### Screening of crystals of two elements for a target elastic constant C11

The task is to find which of 10 crystals of two elements has an elastic constant C11 of 155.6 GPa, within 10.0 GPa. The elastic constant C11 is calculated for one candidate at a time with SevenNet-0 in SevenNet.

Values of mean nearest-neighbour distance for each candidate, from earlier calculations, are listed below.

| candidate | mean nearest-neighbour distance (Å) |
|---|---|
| IrSi2 (fluorite) | 2.479 |
| Ta8C5 (R-3m) | 2.205 |
| Bi2O3 (P-3m1) | 2.415 |
| ZrRh (CsCl type) | 2.863 |
| Ge11Sn (P3m1) | 2.510 |
| GeSn2 (fluorite) | 3.019 |
| Y2O3 (P-3m1) | 2.289 |
| CoRh (WC type) | 2.574 |
| NbO2 (rutile) | 2.029 |
| IrRu6 (P-3m1) | 2.686 |

The selection uses a trend from earlier results for crystals of two elements: where the mean nearest-neighbour distance is larger, the elastic constant C11 is mostly lower.

1. IrSi2 is calculated first and gives 181.2 GPa.
2. The result exceeds the target. The next candidate has a larger mean nearest-neighbour distance: CoRh (2.574 Å), which gives 212.8 GPa.
3. The result for CoRh moved away from the target, contrary to the rule of thumb, so the mean nearest-neighbour distance is not the only factor. The search continues. Since the value is above the target, IrRu6 is chosen next for its larger mean nearest-neighbour distance of 2.686 Å. It yields 317.7 GPa.
4. Contrary to expectation, IrRu6 lies further from the target. Factors other than the mean nearest-neighbour distance evidently matter, and the search goes on. Since the value is above the target, GeSn2 is chosen next for its larger mean nearest-neighbour distance of 3.019 Å. It yields 41.4 GPa.
5. A straight line through the last two results puts the target at a mean nearest-neighbour distance of about 2.881 Å. Of the remaining candidates, ZrRh comes nearest (2.863 Å), and it gives 156.6 GPa.

This meets the target of 155.6 GPa, so the search ends with this crystal after five runs.